This record asks which of 14 crystals that contain indium has a Debye temperature of 327.49 K, to within 10.00 K. The Debye temperature is calculated for one candidate at a time with r2SCAN+D4 in the unnamed plane-wave code. The table below lists the volume per atom of each candidate, taken from earlier calculations.

```
candidate            volume per atom (Å³)
Al2GaInO6 (R3)                      9.686
Ga3InAs4 (P-43m)                   23.842
AlIn3BiAs3 (Amm2)                  28.967
NaInS2 (R-3m)                      20.713
In3AsP2 (I-4m2)                    26.377
GaIn3BiAs3 (Amm2)                  29.072
Al2GaInS6 (R3)                     18.422
GaInAs2 (P-4m2)                    25.230
InAs (zinc blende)                 28.190
Zn2AlGa2InO8 (C2/m)                10.591
InAgS2 (R-3m)                      19.661
GaIn3As4 (P-43m)                   26.677
InCuO2 (P6_3/mmc)                  13.557
Na2In3AgS6 (C2/m)                  20.291
```

The choice was guided by earlier results for crystals that contain indium: where the volume per atom is larger, the Debye temperature is mostly lower.

1. The search begins with GaIn3BiAs3, whose Debye temperature comes out at 218.11 K.
2. Too low. Moving to a smaller volume per atom, the search takes Ga3InAs4, at 23.842 Å³, which returns 317.88 K.

That matches 327.49 K closely enough, so the search stops after two runs.